## Selection of a crystal by refractive index among crystals that contain caesium

This section searches 11 crystals that contain caesium for a refractive index of 1.771, within 0.020. Calculations are done individually with VASP 6.6.1, using PBE. Values of band gap for each candidate, from earlier calculations, are listed below.

| candidate | band gap (eV) |
|---|---|
| CsK3Cl4 (Pm-3m) | 4.597 |
| CsSbH2O4 (P2_1) | 2.732 |
| CsRb2KI2Br2 (I-4m2) | 3.814 |
| CsKAgSbCl6 (F-43m) | 1.344 |
| CsRbICl (P4mm) | 4.059 |
| Cs2AgAsCl6 (Fm-3m) | 1.291 |
| Cs2Ca2Br5Cl (I4/mmm) | 4.420 |
| CsRbICl (R3m) | 3.805 |
| Cs3ClO (P6_3/mmc) | 1.741 |
| Cs2NaYCl6 (Fm-3m) | 5.111 |
| CsGaF4 (I-4m2) | 5.545 |

Earlier results show that refractive indices of crystals that contain caesium mostly fall as their band gaps rise. The choice of candidates follows this.

Starting with Cs2Ca2Br5Cl, the result is 1.713. The result falls short of the target. The next candidate has a smaller band gap: CsRb2KI2Br2 (3.814 eV), which gives 1.608. The result for CsRb2KI2Br2 does not follow the trend in band gap. The search is continued with this in mind. Since the value is below the target, CsSbH2O4 is chosen next for its smaller band gap of 2.732 eV. It yields 1.628. Too low. Moving to a smaller band gap, the next run is CsKAgSbCl6 (band gap 1.344 eV), with a result of 2.070. Above target. Next is Cs3ClO, with a larger band gap (1.741 eV). Result: 1.770. The result matches the target, which identifies this crystal as the one sought and ends the search.